Our goal is a formation energy of -0.16 eV/atom, within 0.02 eV/atom, among 8 crystals that contain selenium. We compute the formation energy of one candidate after another with PBE in GPAW.

Below we list the mean atomic mass of the candidates, known beforehand.

| candidate | structure | mean atomic mass (u) |
|---|---|---|
| Sb2Te2Se | Cm | 115.5 |
| Zr2HfGeSe8 | Pmm2 | 88.8 |
| CoPdSeO | R3m | 65.1 |
| Cr2Se3 | R-3 | 68.2 |
| Mg2SeS | R-3m | 39.9 |
| Sn2Bi2Se5 | Cm | 116.7 |
| KIn2AgSe2 | P-3m1 | 89.1 |
| Zn4SeS3 | P-43m | 54.6 |

For crystals that contain selenium, earlier results link a higher mean atomic mass to a higher formation energy in most cases. We let this steer the search. We begin the search with KIn2AgSe2 and obtain -0.51 eV/atom. The value is too low. Next comes Sb2Te2Se, whose mean atomic mass of 115.5 u is higher, and it gives -0.16 eV/atom. This is the crystal we are looking for, so the search stops here.